The aim was to find the biaxial strain in the (11-20) plane at which the mean nearest-neighbour distance of InSb (wurtzite) reached 2.818 Å, within 0.001 Å. This was determined by calculations with PBE+D3(BJ) in VASP. No settings other than -1, -0.5, 0, +0.5 and +1 % could be used for the runs.

The first run, at 0 %, gave 2.832 Å. The current value was too high, and because stretching a crystal usually moves its atoms apart, the search turned to the side this implied. At -0.5 % the result was 2.826 Å. From a linear estimate based on the last two runs, the target was expected at about -1.17 %. The next run, at -1 %, gave 2.818 Å. With 2.818 Å at -1 %, the target of 2.818 Å was met. In total, three runs were made.